Screening crystals that contain selenium for a target band gap

Using Quantum ESPRESSO 7.5 with PBEsol, I determine which of 8 crystals that contain selenium has a band gap of 1.444 eV, to within 0.040 eV, by calculating one candidate after another. Known values of the formation energy, from earlier calculations, for each candidate:

| candidate | structure | formation energy (eV/atom) |
|---|---|---|
| Zn5TeSe3S | Imm2 | -0.616 |
| GeSn3Se4 | R3m | -0.377 |
| GeSnSe4 | P-42_1m | -0.036 |
| Ge2SnTe2Se | Cm | -0.199 |
| Na3PSe2S2 | P2_1 | -0.822 |
| AlGaSe3 | Pmn2_1 | -0.548 |
| NiSe | R3m | -0.326 |
| CuSe | rock salt | -0.084 |

Among crystals that contain selenium, a higher formation energy has mostly gone with a smaller band gap in earlier results. I let this guide my choice.

The first candidate is CuSe, which gives 0.000 eV.

The last value is too low. I continue with Na3PSe2S2, whose formation energy of -0.822 eV/atom is lower, and get 1.423 eV.

The result is close enough to 1.444 eV, so this crystal is my answer.